# Which of the crystals that contain copper has the bulk modulus I need

Goal: find which of 11 crystals that contain copper comes to a bulk modulus of 89.29 GPa, within 4.00 GPa. I ran SevenNet-l3i5 in SevenNet, one candidate after another.

I collected the volume per atom of the candidates from earlier calculations in this table:

```
candidate   structure  volume per atom (Å³)
MnZn2Cu        P4/mmm                13.231
Cu2Pt2Te3S     I4/mmm                19.922
CrAl5CuW       P4/mmm                14.282
MnCu3O4          Fmmm                11.621
CoCu3Sn4        P-3m1                18.582
Zn3CuO4         Pm-3m                10.009
Cd2Cu2SeS3         Cm                22.504
HfTiGaCuO6         R3                10.994
Mg3CuS4         P-6m2                20.262
Cu3Pd3Si2        Pmmm                13.250
CuPd2Sn3         R-3c                20.305
```

Among crystals that contain copper, a larger volume per atom has mostly gone with a lower bulk modulus in earlier results, so I let that guide which candidate to try.

First candidate: MnZn2Cu, with 106.31 GPa. Too high. I moved to CrAl5CuW, whose volume per atom is larger at 14.282 Å³, and got 156.27 GPa. CrAl5CuW broke the rule of thumb, moving away from the target, so volume per atom is only a rough guide. The search continued. Since the result is above the target, I picked Cd2Cu2SeS3, with a larger volume per atom of 22.504 Å³. Its result is 57.31 GPa. Drawing a straight line through the last two results points to a volume per atom near 19.847 Å³. I ran Cu2Pt2Te3S, with 19.922 Å³, and got 106.67 GPa. Linear estimate: volume per atom of about 20.831 Å³. Nearest candidate left: CuPd2Sn3 (20.305 Å³), result 90.52 GPa. This crystal is the match, and the search is finished after five runs.